At which biaxial strain in the (0001) plane does the strain normal to the plane of InBP2 (R3m) reach -0.81 %, within 0.10 %? I ran PET-MAD-S 1.6 calculations in UPET to find out. For this check, the available settings are -2.4, -1.2, +1.2 and +2.4 %, so the answer has to come from one of those.

First run at +2.4 %: -1.02 %.

The value so far is too low. Since a crystal that is stretched in a plane usually gets thinner across it, the next run goes to -1.2 %, which gives 0.63 %.

Target is somewhere between -1.2 % and +2.4 %. Next run at +1.2 %: -0.52 %.

This search ends without a match. The target, -0.81 %, falls between the results for the neighbouring settings +1.2 % and +2.4 %, and neither is close enough. +2.4 % comes nearest, with -1.02 %. A linear estimate puts the target at roughly +1.9 %.